Target: band gap of GaInS2 (single layer) equal to 3.43 eV ± 0.02 eV, varying the strain along the line at right angles to a shortest lattice vector under uniaxial stress. Method: PBE0@PBE, run in GPAW. The atomic positions and cell shapes come from an earlier relaxation with PBEsol. Runs can be performed at -1.5, 0, +1.5 and +3 %, and at no other setting.

The search begins at +3 %, where the value obtained is 3.28 eV.

An extreme setting was used first and gave a value below the target. The search is thus confined to the settings on the opposite side, of which 0 % is taken next. It yields 3.57 eV.

A straight line through the two most recent runs puts the target at roughly +1.4 %. The next run uses +1.5 %, the closest possible setting, and yields 3.43 eV.

The result lies within the tolerance, so the search ends here.